We are looking for an effective electron mass of 0.49 mₑ, within 0.04 mₑ, among 9 crystals that contain scandium. The effective electron mass is calculated for one crystal at a time, with r2SCAN in Quantum ESPRESSO 7.5. A relaxation with PBE provided the crystal structures for these calculations. Earlier calculations give the band gap for each candidate, as listed here.

```
candidate  structure  band gap (eV)
LaScB2O6         R-3            5.3
LaYSc2O6       P-3m1            3.8
ScCuS2          P3m1            1.2
LaScO3          P3m1            4.0
LaScO3         P-3m1            3.5
CuScO2          P3m1            1.7
ScAl2BP4        P3m1            1.0
Sc2CS           P3m1            1.5
ScAl2BN4        P3m1            2.7
```

For crystals that contain scandium, earlier results show the band gap and the effective electron mass mostly rising together, so a larger band gap suggests a larger effective electron mass. That guides our choice.

Starting with LaScO3 (P3m1), we get 0.97 mₑ. Too high a result points to a smaller band gap, and CuScO2, at 1.7 eV, is calculated next, yielding 0.48 mₑ. This crystal fits the target, and the search is done.